Our task is to locate the biaxial strain in the (010) plane that brings the mean nearest-neighbour distance of Ti2NbWO8 (P2/m) to 1.958 Å, within 0.002 Å, by means of PET-OMAD-S calculations in UPET 0.3.1. The search is restricted to the settings at which runs can be performed, namely -2, -1, 0, +1 and +2 %.

Starting at 0 %, we obtain 1.969 Å.

As the value found so far is too high and stretching a crystal usually moves its atoms apart, the search continues with -1 %. The result at this setting is 1.958 Å. The result is within the tolerance, so the target of 1.958 Å is met and no further runs are needed.